The aim of this series of runs is to find the strain along [001] under uniaxial stress at which the volume per atom of Li3AsO4 (Pmn2_1) reaches 10.681 Å³, within 0.010 Å³. Each run is a PBEsol calculation in Quantum ESPRESSO. Runs can be carried out at -1.2, 0, +1.2 and +2.4 % and at no other settings.

The initial run is made at 0 % and gives 10.534 Å³.

The value so far was too low, and since stretching a crystal usually gives it more volume, the search moved to +2.4 %, which gave 10.679 Å³. As this lies within the tolerance of the target, the search ended at this point.